Target: a minimum optical phonon frequency of 56.3 cm⁻¹ for AgMo (Cmmm), within 1.0 cm⁻¹. To get there, the strain along [001] under uniaxial stress is changed and each run is calculated in VASP 6.6.1 with PBE. We can set up runs at -1, 0, +1 and +2 % and at no other setting.

The first setting tried is 0 %, which gives 63.5 cm⁻¹. Since the value is too high and the trend is unknown, a test run follows at -1 %: 70.4 cm⁻¹. A straight line through the last two runs reaches the target at about +1.0 %. The nearest available setting is +1 %, which gives 56.7 cm⁻¹. That is within the tolerance of the target, so the search stops here.